This example shows how to search 13 crystals of space group Immm for a maximum zone-centre phonon frequency without LO shift of 228.14 cm⁻¹, to within 20.00 cm⁻¹, by calculating the maximum zone-centre phonon frequency without LO shift of one candidate at a time with PBEsol in VASP.

Earlier calculations provide the following values of the mean nearest-neighbour distance for the candidates.

| candidate | mean nearest-neighbour distance (Å) |
|---|---|
| Li2PdO2 | 1.951 |
| Pb3SeS2 | 2.956 |
| Al2InN3 | 2.047 |
| LiC | 1.719 |
| KNi2Sb2P2 | 2.454 |
| Rb2PtSe2 | 2.868 |
| Sc2BN3 | 1.962 |
| NbMo3 | 2.725 |
| PdW2B2 | 2.070 |
| Mg5Se4S | 2.672 |
| Sc2AlN3 | 2.126 |
| Sr2PbO3 | 2.306 |
| Ba5Se4S | 3.234 |

Among crystals of space group Immm, a larger mean nearest-neighbour distance has mostly gone with a lower maximum zone-centre phonon frequency without LO shift in earlier results, and this helps us decide what to try next.

1. The search starts with Mg5Se4S, for which we obtain 312.12 cm⁻¹.
2. We are above the target, so we go to NbMo3, whose mean nearest-neighbour distance is larger at 2.725 Å. This gives 269.73 cm⁻¹.
3. The result is above the target, so the next candidate should have a larger mean nearest-neighbour distance. We choose Rb2PtSe2, with 2.868 Å, and get 219.32 cm⁻¹.

This lies within the tolerance, so we have found our crystal after three runs.